**Looking through crystals that contain indium for a target effective electron mass**

Finding which of the 11 crystals that contain indium has an effective electron mass of 0.073 mₑ, within 0.010 mₑ, meant calculating the candidates one after the other, which I did with PBEsol in ABINIT. The following table gives the band gap of all the candidates, as found in earlier calculations.

```
candidate,band gap (eV)
Al2InSbAs2 (I-4m2),0.6
AlGa2InAs2P2 (Pm),0.4
Al2GaInO6 (Pm),2.5
AlInAs2 (P3m1),0.4
AlGaIn2N4 (Pm),0.6
ScGa2InO6 (R3),2.8
Al2GaInO6 (P-3m1),2.6
AlGa2In2P5 (R3m),0.7
YScAlInO6 (R3),3.4
InF3 (ReO3 type),3.7
CaIn2Te4 (I-4),1.1
```

Since earlier results for crystals that contain indium show that a larger band gap mostly comes with a larger effective electron mass, I let this guide the choice. The search began with YScAlInO6, at 0.451 mₑ. This was too high, which called for a smaller band gap. I chose AlGa2InAs2P2 at 0.4 eV, and the result was 0.078 mₑ. That matches 0.073 mₑ, so this crystal is the one the search was after.